**The density of Al2B4Sb2As3P (Cm) as the strain along [010] under uniaxial stress is varied**

The task is to find the strain along [010] under uniaxial stress at which Al2B4Sb2As3P (Cm) has a density of 4.565 g/cm³, to within 0.009 g/cm³, using calculations with r2SCAN in the unnamed plane-wave code. You are limited to the settings -3, -1.5, 0, +1.5 and +3 %, and no runs can be made at values in between.

Our first run is at 0 %, and it comes out at 4.612 g/cm³.

Since the value is too high and stretching a crystal usually lowers its density, there is no need to test settings on the other side. The next run, at +1.5 %, produces 4.568 g/cm³.

The result is within the accepted tolerance, so we can stop.